# Finding the strain along [0001] under uniaxial stress at which ScTe (NiAs type) reaches a target transverse strain

The question here is at which strain along [0001] under uniaxial stress the transverse strain of ScTe (NiAs type) reaches −1.17 %, within 0.10 %. Calculations with PBE in Quantum ESPRESSO are used to answer it. Within this work, runs are possible at -2.4, -1.2, +1.2 and +2.4 % and at no other settings.

At +1.2 %, the first run yields −0.58 %. It is known that a crystal that is stretched in one direction usually shrinks across it. With the present value too high, the next run therefore uses +2.4 %, which yields −1.11 %. Since this result is close enough to the target of −1.17 %, the search ends.